For Ge2Sb2Se5 (Cm), the biaxial strain in the (010) plane that gives a volume per atom of 28.080 Å³ within 0.080 Å³ is determined with optB88-vdW, using CP2K. Only the settings -0.8, 0, +0.8 and +1.6 % are available for runs.

The initial calculation is performed at 0 % and yields 27.824 Å³.

The value obtained so far is too low. Since stretching a crystal usually gives it more volume, +1.6 % was run next, and 28.660 Å³ was obtained.

A straight-line estimate through the last two points gives about +0.49 %. The nearest available setting is +0.8 %, and it yields 28.235 Å³.

28.080 Å³ is bracketed by the results for 0 % and +0.8 %, two neighbouring settings, but neither result is within the tolerance, so no setting is found. The nearest result, 28.235 Å³, was obtained for +0.8 %. Interpolation along a straight line between the two gives about +0.50 %.